**Volume per atom of Al4CuRh (I422) as a function of strain along [110] under uniaxial stress**

For Al4CuRh (I422), the strain along [110] under uniaxial stress is varied until the calculated volume per atom equals 15.215 Å³ within 0.010 Å³. All runs use PBE in VASP. Only the following settings can be evaluated: -2, -1, 0, +1 and +2 %.

An initial run is made at 0 % and gives 15.301 Å³. At this stage the result is too high. It is known that stretching a crystal usually gives it more volume. The search therefore moves to −2 %, where the value is 15.195 Å³. Since the target is bracketed by the runs at −2 % and 0 %, an intermediate setting of −1 % is chosen. The result is 15.248 Å³. The search ends without a setting that satisfies the tolerance. Between the adjacent settings −2 % and −1 % the result crosses 15.215 Å³, but neither value is close enough. Of the two, −2 % comes closest with 15.195 Å³. Interpolating linearly, the target would be reached at about −1.6 %.